Which of these 13 crystals that contain copper has a volume per atom of 24.668 Å³, within 0.500 Å³? We calculate the volume per atom one candidate at a time, using r2SCAN in the unnamed plane-wave code. Known mean atomic mass for all candidates:

```
candidate	mean atomic mass (u)
CuO (WC type)	40
Cu2ZnSnS4 (I-4)	55
AlCu4 (P2_13)	56
CuF (wurtzite)	41
CuI (CsCl type)	95
ZnCu (Fd-3m)	64
CuSb (zinc blende)	93
CuCrO2 (R-3m)	37
CuF (P6_3/mmc)	41
Ti2CuP3 (P-4m2)	42
CuO (P4/mmm)	40
YCuSe3 (cubic perovskite)	78
BeCu2SiS4 (I-42m)	37
```

For crystals that contain copper, earlier results show a trend: those with a higher mean atomic mass mostly have a larger volume per atom. The search uses this.

Run 1 is AlCu4. The volume per atom comes out at 12.184 Å³. The value falls short. A crystal with a higher mean atomic mass should help. CuI, at 95 u, gives 24.542 Å³. This is the crystal in question, and the search is done.